We look for the biaxial strain in the (0001) plane at which Ga4Se3S (R3m) has a strain normal to the plane of −1.06 %, within 0.10 %, and run PBE+D3(BJ) calculations in VASP to find it. The data set contains runs at -1.6, -0.8, +0.8 and +1.6 % only.

The first run, at −1.6 %, gives 0.94 %.

So far the result is too high. Because a crystal that is stretched in a plane usually gets thinner across it, the next run uses −0.8 % and obtains 0.49 %.

Drawing a straight line through the last two results, we expect the target at about +1.96 %. The run at +1.6 %, the nearest option, yields −1.02 %.

The target, −1.06 %, is reached within the tolerance, and the search stops.